At what pressure does the basal-plane Drude plasma energy of NbN (NiAs type) reach 2.945 eV, within 0.008 eV? We answer this with r2SCAN calculations in the unnamed code. The calculations can be done at 0, 4, 8 and 12 GPa. No other settings are available.

The first try is at 0 GPa, and it gives 2.893 eV. The first run sat at one end of the settings, and the value was too low. There is nowhere to go but the other way. So the next run uses 8 GPa, which gives 3.002 eV. Using a straight line through the last two runs, we expect the target near 3.8 GPa. The closest setting is 4 GPa, and it gives 2.947 eV. That falls within the tolerance. We are done after three runs.